At which strain along [100] under uniaxial stress does Ba3SrSn4O12 (Pmm2) reach a minimum direct gap of 1.17 eV, to within 0.01 eV? This is settled by PBE calculations run in VASP 6.6.1. The geometries used here come from an earlier relaxation with PBEsol. Of all possible settings, only -2.4, -1.2, 0, +1.2 and +2.4 % can be used in a run.

First run at 0 %: 1.32 eV. That is too high, and one run does not show which way to move, so a second run goes at -2.4 %. It gives 1.40 eV. Next comes +1.2 %, on the other side, because the previous step led away from the target. It yields 1.25 eV. From the last two runs, a linear estimate gives roughly +3.1 %. The closest setting that can be run is +2.4 %, and it yields 1.17 eV. This meets the tolerance. Search finished.